The question here is at which share of Ga replaced by Al the density of Ga4In4Se5S3 (Pm) reaches 4.406 g/cm³, within 0.040 g/cm³. We answer it with LDA calculations in SIESTA. Calculations are possible at 0, 25, 50, 75 and 100 %, and at no other settings.

Running at 50 % first, we obtain 4.747 g/cm³. Too high so far. A second run at 25 % will show which direction to take, and it gives 4.925 g/cm³. From the last two runs, a linear estimate lands at about 98 %. The closest setting we have is 100 %. There the value is 4.378 g/cm³. Since the value is within the tolerance, the workflow stops at this point.